**Tuning the density of ZrNi (Cmcm) by pressure**

At which pressure does the density of ZrNi (Cmcm) reach 7.622 g/cm³, within 0.050 g/cm³? We answered this with calculations using PET-OMat-S in UPET 0.3.1. Calculations are available only at 0, 5, 10 and 15 GPa, so the answer is limited to these settings.

We started at 0 GPa, which gives 7.457 g/cm³.

It is known that pressure raises the density. As the value so far is too low, the search turned to 5 GPa, where the result was 7.714 g/cm³. The search ends without a match. The settings 0 GPa and 5 GPa are neighbours, and the target of 7.622 g/cm³ falls between their results, yet both miss the tolerance. The closest result, 7.714 g/cm³, comes from 5 GPa. Interpolating linearly between the two suggests about 3.2 GPa.